A crystal with a minimum direct gap of 0.762 eV (tolerance 0.100 eV) is sought among 12 crystals that contain indium. Each candidate is calculated in turn, using r2SCANh in VASP 6.6.1. The crystal structures had been relaxed beforehand with PBEsol. Candidates and their mean atomic masses, known in advance:

```
candidate,mean atomic mass (u)
GaInSb2 (P3m1),107.0
InCuO2 (P6_3/mmc),52.6
InP (zinc blende),72.9
Al2Ga3InN6 (P31m),38.5
ScInN2 (Pm),46.9
GaInAs2 (P-4m2),83.6
GaInSb2 (R3m),107.0
GaInP2 (P3m1),61.6
ScZnInO4 (R3m),41.3
AlIn3N4 (P3m1),53.4
InAu7O4 (C2/m),129.8
InSb (wurtzite),118.3
```

In earlier results for crystals that contain indium, the minimum direct gap is mostly smaller where the mean atomic mass is higher. This was taken as a guide for the search among crystals that contain indium.

The search begins with InP, which gives 1.601 eV.

The value exceeds the target. A higher mean atomic mass is chosen, that of GaInSb2 (P3m1) (107.0 u), giving 0.185 eV.

Linear estimate: mean atomic mass about 93.1 u. The closest remaining candidate is GaInAs2, at 83.6 u. Result: 0.811 eV.

This matches the target within the tolerance, and the search ends with this crystal.